**Identification of a crystal with a given band gap among crystals that contain hafnium**

The aim is to identify, among 11 crystals that contain hafnium, a crystal with a band gap within 0.200 eV of 3.341 eV. The band gap is obtained with LDA in Quantum ESPRESSO for a single candidate at a time. The crystal structures had previously been relaxed with HSE06, and these calculations were made on the relaxed structures.

The mean atomic mass is already known for each candidate and is listed below:

| candidate | structure | mean atomic mass (u) |
|---|---|---|
| CaHfN2 | P4/nmm | 62 |
| HfPbN2 | P4/nmm | 103 |
| HfSe2 | Pca2_1 | 112 |
| HfO2 | Pca2_1 | 70 |
| BaHfN2 | P4/nmm | 86 |
| HfSiO4 | I4_1/amd | 45 |
| Zr2HfSiC4 | P3m1 | 55 |
| Hf2SiGeO8 | I-4m2 | 49 |
| HfO2 | P4_2/nmc | 70 |
| HfGeO4 | I4_1/amd | 53 |
| BaHf2PbO6 | Imm2 | 80 |

The choice follows a trend seen in earlier results for crystals that contain hafnium, in which a higher mean atomic mass mostly goes with a smaller band gap.

The search begins with Hf2SiGeO8. Its band gap is calculated to be 4.937 eV. The value lies above the target. The search therefore turns to HfO2 (Pca2_1), whose mean atomic mass of 70 u is higher, and obtains 4.365 eV. On a linear estimate from the two most recent results, the target corresponds to a mean atomic mass near 108 u. The closest remaining candidate is HfSe2, at 112 u. Its result is 0.723 eV. Drawing a straight line through the last two points, one expects the target at a mean atomic mass of roughly 82 u. BaHf2PbO6, with 80 u, lies nearest to this and yields 3.599 eV. A straight line through the preceding two results points to a mean atomic mass of about 83 u. The candidate nearest this value is BaHfN2 (86 u), for which 1.198 eV is obtained. The search is concluded with a negative result. According to the results so far and the rule applied, the mean atomic mass of the sought crystal ought to lie in the interval from 80 u to 86 u. Every untried candidate lies outside it. The closest value recorded is 3.599 eV, for BaHf2PbO6.